# Determination of the thickness of a film with (10-10) faces at which MnNiTe2 (P-3m1) attains a target net spin moment per atom

It was to be determined at which thickness of a film with (10-10) faces the net spin moment per atom of MnNiTe2 (P-3m1) comes to 0.841 μB within 0.002 μB. Calculations were performed with Quantum ESPRESSO at the PBEsol level. Calculations can be performed only at the following settings: 3.5, 6.9, 10.4 and 13.9 Å.

The starting point was 3.5 Å, for which 0.989 μB was found. A value above the target was obtained in the first run, which used a setting at one end of the range. The search is therefore continued on the one remaining side, with 6.9 Å. The result is 0.866 μB. The previous change proved too small. Proceeding in the same direction, a run at 10.4 Å was carried out and yielded 0.840 μB. The tolerance is met, and the search is concluded with three runs in total.